For Nb3Sb (Pm-3n), the task is to find the strain along [001] under uniaxial stress at which the volume per atom comes to 18.662 Å³, give or take 0.020 Å³. The runs were done with PBE in VASP. One thing to be aware of is that the setting cannot be varied freely. Runs are possible at -1.6, -0.8, 0, +0.8 and +1.6 % and at no other values.

The first run, at 0 %, gives 18.516 Å³.

The current result is too low, and stretching a crystal usually gives it more volume. Putting those two together, the next setting to try was +0.8 %. It gave 18.594 Å³.

From the last two runs, a linear estimate gives about +1.50 %. Taking the nearest available setting, +1.6 %, the result is 18.672 Å³.

That is close enough to 18.662 Å³, so no further runs were needed.